**HfTaNb2C4 (Cmmm): choice of share of C replaced by O for a target lattice parameter b**

For HfTaNb2C4 (Cmmm), the share of C replaced by O is varied until the lattice parameter b comes within 0.0040 Å of 9.1338 Å. All runs use PBE in Quantum ESPRESSO 7.5. No setting other than 0, 6.25, 12.5 and 25 % is open for a run.

First run: 9.0617 Å at 6.25 %. This falls short of the target. To learn which way the value moves, the next run is at 12.5 %. The result is 9.0807 Å. The last two points, joined by a straight line, meet the target at about 30.0 %. The closest setting on offer is 25 %. There the value is 9.1334 Å. That is within the allowed distance from 9.1338 Å. The search is complete.